Screening crystals that contain lanthanum by bulk modulus

The question is which of 8 crystals that contain lanthanum has a bulk modulus of 143.65 GPa, to within 3.00 GPa. The bulk modulus is calculated for one candidate at a time with UPET 0.3.1 at the PET-OMat-S level. The table below lists the mean nearest-neighbour distance of each candidate, taken from calculations carried out previously.

```
candidate    structure  mean nearest-neighbour distance (Å)
LaSc2FeO6           R3                                2.097
LaNi3Sn2        P6/mmm                                2.705
CsLaSn2S6       P4/mmm                                2.731
LaCu3Pt2        P6/mmm                                2.696
LaMnCoGe2        I-4m2                                2.587
La2Ni4SiGe3       Amm2                                2.516
La3CoBr3         Pm-3m                                3.013
La3AlC           Pm-3m                                2.815
```

Among crystals that contain lanthanum, a larger mean nearest-neighbour distance has generally gone together with a lower bulk modulus in earlier results. The search makes use of this.

First in line is La2Ni4SiGe3, with a calculated bulk modulus of 105.44 GPa. This is too low, so a crystal with a smaller mean nearest-neighbour distance is taken next: LaSc2FeO6, whose mean nearest-neighbour distance is 2.097 Å. It gives 145.04 GPa. The target of 143.65 GPa is matched to within the tolerance, and the search among the crystals stops here.